Finding the biaxial strain in the (100) plane that gives FeSe2 (Pnnm) a target band gap

We search for the biaxial strain in the (100) plane that brings the band gap of FeSe2 (Pnnm) to 0.344 eV within 0.009 eV, using LDA in FLEUR MaX-R8.1. The crystal structures stem from an earlier PBEsol relaxation. Runs are available at -1.2, 0, +1.2 and +2.4 % and at no other setting.

At 0 %, the first calculation yields 0.283 eV.

Since the value falls short of the target and one run gives no direction, we add a run at +1.2 %. It returns 0.344 eV.

This falls inside the tolerance, and no further run is needed.